Which of 8 crystals of 5 elements has a band gap of 0.6 eV, within 0.1 eV? Candidates are calculated one after another with WC in ABINIT 10.8.3. Prior to these calculations, the structures had been relaxed with r2SCAN. The following table gives the mean atomic mass of each candidate, known in advance.

| candidate | structure | mean atomic mass (u) |
|---|---|---|
| KPTeH2O3 | Cm | 30.96 |
| BaAlBO3F2 | P-62c | 32.64 |
| Al3GaSbAs2P | Pm | 56.66 |
| ZnCu2SiSeS3 | Cm | 49.46 |
| BeCu2SiSeS3 | Cm | 42.42 |
| AlGa2BP2N2 | Pm | 33.40 |
| Ta2Nb3WC3N3 | P31m | 75.21 |
| CaCu2SiSeS3 | Cm | 46.30 |

The choice is guided by a trend seen in earlier results for crystals of 5 elements: as the mean atomic mass rises, the band gap mostly falls.

The search starts with ZnCu2SiSeS3, for which 0.9 eV is obtained. Too high. A higher mean atomic mass is chosen next, that of Al3GaSbAs2P (56.66 u), which yields 0.6 eV. With two runs made in total, this crystal is identified as the one sought.